Among 11 crystals that contain aluminium, the one with an elastic constant C44 of 20 GPa, within 4 GPa, was sought. The elastic constant C44 was calculated for one candidate at a time at the MACE-MPA-0+D3(BJ) level with MACE 0.3.16. Earlier calculations provide the mean nearest-neighbour distance for every candidate. These values are given below.

| candidate | mean nearest-neighbour distance (Å) |
|---|---|
| Al4AsN3 (P-43m) | 1.9860 |
| AlCd2CuTe4 (I-42m) | 2.6630 |
| YAl3O6 (R3) | 1.9089 |
| YAl3O6 (R-3) | 1.8965 |
| NaAlSe2 (I-42d) | 2.5101 |
| LaScAl2O6 (P-3m1) | 1.9338 |
| Al6In2Te2Se3S3 (P3m1) | 2.5166 |
| AlN (wurtzite) | 1.8896 |
| Al2CuAgSe4 (I-4) | 2.4288 |
| ScAlO3 (R32) | 1.9584 |
| ScAlIn2O6 (P-6m2) | 2.0074 |

The choice of the next candidate was based on earlier results for crystals that contain aluminium, according to which a larger mean nearest-neighbour distance is mostly accompanied by a lower elastic constant C44.

1. A value of 11 GPa was obtained for the first candidate, Al6In2Te2Se3S3.
2. The value being below the target, the next candidate was Al2CuAgSe4, which has a smaller mean nearest-neighbour distance (2.4288 Å). It gave 25 GPa.
3. According to a linear estimate, the target corresponded to a mean nearest-neighbour distance of about 2.4602 Å. The next candidate was NaAlSe2 (2.5101 Å), which gave 18 GPa.

This crystal is therefore the one that was sought, and the search was ended.